Our goal was a volume per atom of 12.95 Å³, within 0.20 Å³, for In3Cu5O4 (C2/m). The question was which pressure gave this, and we found out by calculation with PBE in VASP. We could only run calculations at 0, 5, 10, 15 and 20 GPa, so we limited the search to these settings.

As a starting point we chose 0 GPa. The result was 17.72 Å³. We were too high at this stage. Since pressure lowers the volume per atom, we moved to 10 GPa, on the side that should correct this. That run gave 13.85 Å³. The last step went the right way but not far enough. We moved further, to 15 GPa, and got 12.93 Å³. This was within the tolerance, so the search stopped here. For reference, interpolation between the runs suggested that exactly 12.95 Å³ lay at about 14.89 GPa.